We search 12 films with (100) faces for an ionisation energy of 9.38 eV, within 0.10 eV, calculating one candidate at a time with PBE0@PBE in GPAW 26.7.0. Before these calculations, the structures were relaxed with PBE, which is not the method used for the values themselves. Each candidate has already had its band gap calculated, and these earlier results are summarised below.

| candidate | crystal structure | film | band gap (eV) |
|---|---|---|---|
| SiO2(100) | P4_12_12 | 7.6 Å | 8.28 |
| MgZnO2(100) | Pmn2_1 | 9.9 Å | 4.55 |
| GaIn2N3(100) | Cmc2_1 | 15.6 Å | 1.82 |
| YClO(100) | P4/nmm | 7.8 Å | 6.59 |
| BeO(100) | P4_2/mnm | 11.6 Å | 8.01 |
| AlGa4P5(100) | Imm2 | 3.9 Å | 3.40 |
| Ge4Se5S3(100) | C2 | 15.3 Å | 2.99 |
| Al6Ga4As5P5(100) | – | 8 Å, P at the surface | 2.56 |
| Al2Ga3As5(100) | Imm2 | 8.1 Å | 2.41 |
| AlGaO3(100) | C2/m | 5.9 Å | 5.46 |
| SiGeN2O(100) | P2_1 | 9.7 Å | 5.00 |
| Al2BN3(100) | Cmc2_1 | 8.9 Å | 4.60 |

To decide which candidate to try, we rely on earlier results for films with (100) faces, in which those with a larger band gap mostly also have a higher ionisation energy.

1. For the first candidate, AlGa4P5(100), the calculation gives 6.52 eV.
2. As this falls short, the next choice is BeO(100), whose band gap of 8.01 eV is larger, and its result is 8.61 eV.
3. That is too low, so the next candidate should have a larger band gap: SiO2(100), with 8.28 eV, which gives 9.80 eV.

After three runs, the search stops without finding the crystal it was meant to find. The rule behind the search and the values obtained so far place the wanted band gap between 8.01 eV and 8.28 eV, but no remaining candidate has a band gap in that range. Of the crystals computed, SiO2(100) came closest, with 9.80 eV.